**Na3ClO (Pm-3m): dependence of the minimum direct gap on biaxial strain in the (111) plane**

Target: a minimum direct gap of 3.61 eV (tolerance 0.01 eV) for Na3ClO (Pm-3m), adjusted through the biaxial strain in the (111) plane. Method: HSE06@PBE, GPAW. Structural relaxation was carried out beforehand with PBEsol. Within this data set, the setting takes the values -2, -1, 0, +1 and +2 % only.

The first run, at 0 %, gives 3.67 eV. This is above the target. A single run does not show which direction to take, so a second run was made at -1 %, giving 3.70 eV. The last two results, connected by a straight line, meet the target at about +2.0 %. At +2 %, the closest available setting, the result is 3.54 eV. A linear estimate based on the last two runs gives about +0.7 %. Of the available settings, +1 % is closest. It yields 3.61 eV. This meets the target within the tolerance, so the search terminates.